Task: among 16 crystals that contain oxygen, find one with an elastic constant C11 of 89.14 GPa to within 10.00 GPa. Candidates are calculated one after another with r2SCAN in VASP 6.6.1.

For a start, here is the formation energy of each candidate from earlier calculations.

| candidate | formation energy (eV/atom) |
|---|---|
| InO (I4/mmm) | −1.57 |
| Mg3CuO4 (Pm-3m) | −2.45 |
| CaCdO2 (P4/mmm) | −2.27 |
| BaCaZr2O6 (P4/mmm) | −3.55 |
| Sc3AlO (Pm-3m) | −1.59 |
| Rb2TaNbO6 (Fm-3m) | −2.79 |
| GaBiO3 (cubic perovskite) | −1.52 |
| Ba2ZrTiO6 (P4/mmm) | −3.54 |
| IrO2 (rutile) | −0.94 |
| ScGaO3 (R3c) | −2.95 |
| CuScO2 (R-3m) | −2.62 |
| LaGaO3 (cubic perovskite) | −2.97 |
| MgSb2O6 (P-42_1m) | −1.88 |
| HgO (zinc blende) | −0.23 |
| Ba2TaAlO6 (P4/mmm) | −3.29 |
| BeSO4 (I-4) | −2.03 |

Earlier work on crystals that contain oxygen suggests a rule of thumb: where the formation energy is higher, the elastic constant C11 is mostly lower. We follow it here. Run 1 is GaBiO3, and the elastic constant C11 comes out as 335.53 GPa. Too high, so we chose HgO, with a higher formation energy of −0.23 eV/atom. It gives 98.93 GPa. That settles it: this is the crystal we were looking for.